## Tuning the density of NiPtSiGe (Pm) by biaxial strain in the (001) plane

This search concerned the biaxial strain in the (001) plane needed for NiPtSiGe (Pm) to reach a density of 10.250 g/cm³, within 0.020 g/cm³. The density was calculated with PET-OMat-S, using UPET. Runs were possible at -1.5, 0, +1.5 and +3 % and at no intermediate or further settings.

Starting at 0 %, the first result was 10.124 g/cm³. At this stage the result was too low. It is known that stretching a crystal usually lowers its density, so the search moved to −1.5 %. There the value was 10.258 g/cm³. Since this fell within the tolerance, the search stopped after two runs.